## Matching a desired ionisation energy within a set of films that contain selenium

The question here is which of 16 films that contain selenium has an ionisation energy of 6.229 eV, within 0.070 eV. The ionisation energy is calculated with HSE06@PBE in GPAW 26.7.0, one candidate at a time. All structures were first relaxed with r2SCAN and then used as they were.

For each candidate the band gap is already known from earlier calculations. These values are collected below.

| candidate | crystal structure | film | band gap (eV) |
|---|---|---|---|
| Pb4TeSe2S(001) | C2/m | 21.3 Å | 1.035 |
| CdSe(110) | zinc blende | 6.5 Å | 2.223 |
| Cd3Se2S(100) | Imm2 | 4.3 Å | 2.807 |
| MgCd5SeS5(10-10) | P31m | 18.6 Å | 2.509 |
| ZnCdTeSe(11-20) | R3m | 4.3 Å | 2.874 |
| ZnBeCdSe3(11-20) | P3m1 | 4.0 Å | 3.438 |
| Mg3HgSe2S2(11-20) | P3m1 | 8.3 Å | 2.951 |
| Cd5Se2S3(010) | Cm | 6.3 Å | 2.467 |
| GaAgSe2(110) | I-42d | 8.4 Å | 2.368 |
| GeSe2O6(010) | P2_1/c | 7.0 Å | 5.013 |
| ZnCd2TeSe2(11-20) | P3m1 | 6.6 Å | 2.275 |
| GeSnTeSe(11-20) | R3m | 10.5 Å | 0.864 |
| MgHgSe2(11-20) | R3m | 4.3 Å | 2.788 |
| MgSe(110) | zinc blende | 10.5 Å | 3.639 |
| Pb7SeS6(110) | C2/m | 8.3 Å | 1.767 |
| Cs2SeBr6(111) | Fm-3m | 12.3 Å | 2.868 |

Earlier results help here. Among films that contain selenium, those whose band gap is larger mostly have an ionisation energy that is higher, and this guides the choice.

Starting with GaAgSe2(110), we obtain 6.397 eV. This is too high, so we turn to a crystal with a smaller band gap: CdSe(110), with 2.223 eV. It gives 6.192 eV. This crystal is the one we were looking for, found after two runs.